# Tuning of ScAlN2 (P4/mmm) toward a target density by means of the biaxial strain in the (100) plane

The aim is to identify the biaxial strain in the (100) plane for which the density of ScAlN2 (P4/mmm) equals 4.09 g/cm³ to within 0.01 g/cm³. This is addressed by calculations with the unnamed plane-wave code at the r2SCAN+D3(BJ) level. Only the settings -0.8, 0, +0.8 and +1.6 % could be sampled in the runs.

The search is started at 0 %, which yields 4.19 g/cm³.

The last value was found to be too high. This points to the side of +1.6 %, because stretching a crystal usually lowers its density, and a value of 4.09 g/cm³ was obtained with that setting.

This is within the tolerance of the target, 4.09 g/cm³, and the search was ended after two runs.